The goal is a minimum direct gap of 0.82 eV, within 0.10 eV, among 15 crystals of three elements. The candidates are calculated one by one with PBEsol in Quantum ESPRESSO 7.5.

Earlier calculations already give the formation energy of each candidate, as listed in the table below.

```
candidate  structure  formation energy (eV/atom)
AgSbS2           R-3                      -0.180
Tl2IBr        P4/mmm                      -0.808
BaHCl       P6_3/mmc                      -1.601
MgZn5Te6        Pmm2                      -0.452
AlInS3          R-3c                      -0.741
Sc5BN6          P3m1                      -1.446
Nb2GeO6           R3                      -2.348
Mg3SeS2        I-4m2                      -1.345
Ba2CaF6        P-3m1                      -3.913
GaIn3O6           Pm                      -1.698
Ti3SiC4        P-43m                      -0.047
Cs2TeBr6       Fm-3m                      -1.264
ZrSiO4        Pmc2_1                      -2.929
GeC3O8            C2                      -1.139
LiTlSe2        I-42d                      -0.585
```

The choice is guided by a pattern seen in earlier results for crystals of three elements: a higher formation energy mostly comes with a smaller minimum direct gap.

The search begins with Tl2IBr, at 1.47 eV. The target lies below this value. The next crystal should have a higher formation energy, and MgZn5Te6, at -0.452 eV/atom, is chosen. Its result is 1.36 eV. That is too high, so a crystal with a higher formation energy is next: Ti3SiC4, whose formation energy is -0.047 eV/atom. It gives 0.65 eV. A linear estimate based on the last two results points to a formation energy of about -0.144 eV/atom. Among the candidates still open, AgSbS2 (-0.180 eV/atom) is nearest, giving 0.78 eV. With 0.78 eV, AgSbS2 meets the target of 0.82 eV, and the search ends after four runs.